## Which of the crystals that contain oxygen has the desired minimum direct gap?

Here, 12 crystals that contain oxygen are candidates for a minimum direct gap of 1.5 eV, with a tolerance of 0.1 eV. Their minimum direct gaps are calculated singly with PBEsol+D3(BJ), run in SIESTA 5.4.2, until one fits.

The table below lists the candidates together with their formation energy, as obtained in earlier calculations.

| candidate | structure | formation energy (eV/atom) |
|---|---|---|
| MgSiO3 | R-3c | -2.733 |
| MgZnO2 | P3m1 | -2.156 |
| SbO2 | C2/c | -1.309 |
| Al2O3 | R3m | -3.073 |
| ZnSnO2 | P2_1/m | -1.288 |
| LuAl3O6 | R3 | -3.359 |
| Sr2In2O5 | Ima2 | -2.335 |
| BaCdC2O6 | R-3m | -1.879 |
| LaLuO3 | P2_1/m | -3.744 |
| AlGa2InO6 | Cm | -2.218 |
| CdSnO2 | P2_1/m | -1.163 |
| KCdCO3F | P-6m2 | -1.855 |

In crystals that contain oxygen, as earlier calculations show, a higher formation energy mostly coincides with a smaller minimum direct gap. The search takes this tendency as its guide.

1. The first calculation, for LaLuO3, yields 4.0 eV.
2. Since the value is too high, the next candidate should have a higher formation energy. AlGa2InO6, with -2.218 eV/atom, gives 2.3 eV.
3. The target should lie near a formation energy of -1.500 eV/atom, by a straight line through the last two results. SbO2 has -1.309 eV/atom, the nearest value left. The calculation gives 2.0 eV.
4. The result exceeds the target, and the search turns to a higher formation energy. The choice is CdSnO2, at -1.163 eV/atom, which yields 1.0 eV.
5. With the value below the target, ZnSnO2 is chosen for its lower formation energy of -1.288 eV/atom. Its result is 1.5 eV.

This is the crystal the search was meant to find, and it took five runs to reach it.